Finding the biaxial strain in the (100) plane that gives Al2GaInO6 (Cm) a chosen density

Using SevenNet-l3i5 in SevenNet, we look for the biaxial strain in the (100) plane that gives Al2GaInO6 (Cm) a density of 4.91 g/cm³, within 0.01 g/cm³. We are restricted to the settings -3, -1.5, 0, +1.5 and +3 %, since these are the only ones for which calculations can be run.

Starting at 0 %, we find 4.97 g/cm³. It helps here to recall that stretching a crystal usually lowers its density. The value obtained so far is too high, so the next run uses +3 %, on the side this indicates, and yields 4.85 g/cm³. A straight line through the last two points meets the target at about +1.5 %. The nearest available setting, +1.5 %, yields 4.91 g/cm³. That is within the tolerance, and the search stops here.